The question here is at which biaxial strain in the (001) plane the density of states near the Fermi level of CoNiPt2 (Pmmm) reaches 1.156 states/eV per atom, within 0.003 states/eV per atom. We answer it with PBEsol calculations in GPAW. The available settings for this search are -4.5, -3, -1.5 and 0 %, so the answer has to be taken from these alone.

The first run, at -1.5 %, gives 1.163 states/eV per atom.

This is too high, and a single run does not show which way to go. A second run at 0 % gives 1.155 states/eV per atom. Since this matches the target of 1.156 states/eV per atom within the tolerance, no further runs are needed.